For InPd (CsCl type), we look for the pressure that brings the volume per atom to 17.05 Å³, to within 0.05 Å³, using PBEsol calculations in GPAW 26.7.0. For this, the options are 0, 3, 6 and 9 GPa, with nothing outside that list.

The first run, at 6 GPa, gives 16.43 Å³.

The value so far is too low. Since pressure lowers the volume per atom, the next run uses 0 GPa, which gives 17.07 Å³.

This result is within tolerance, and the search is done.